We searched 12 films that contain tellurium for one with an electron affinity of 3.5 eV, to within 0.1 eV. Candidates were calculated one after the other with r2SCAN in GPAW 26.7.0.

For each candidate, the band gap is already known from earlier calculations, as listed below.

```
candidate,crystal structure,film,band gap (eV)
MgTe(11-20),wurtzite,13.7 Å,3.31
ZnTe(110),zinc blende,17.1 Å,2.06
KNaTe(001),Pnma,13.9 Å,2.38
Hg2TeSe(11-20),R3m,4.6 Å,1.49
Zn2TeS(11-20),R3m,6.1 Å,2.22
ZnHgTeSe(11-20),P3m1,10.8 Å,1.19
BaTeS2(100),P-42_1m,7.2 Å,1.76
InBiTe2(11-20),R-3m,4.5 Å,0.74
Cd4TeSeS2(010),Cm,4.3 Å,2.64
RbInTe2(101),I4/mcm,11.3 Å,1.69
Cd2HgTe2Se(11-20),P3m1,9.0 Å,1.36
SrTe(110),rock salt,11.9 Å,1.82
```

For films that contain tellurium, earlier results indicate that the electron affinity is mostly smaller where the band gap is larger. The choice of candidates follows this trend.

We started with BaTeS2(100), which gives 3.9 eV.

Since the result is too high, we moved to a larger band gap and calculated Zn2TeS(11-20) (2.22 eV), obtaining 3.6 eV.

This crystal satisfies the target of 3.5 eV, which ends the search.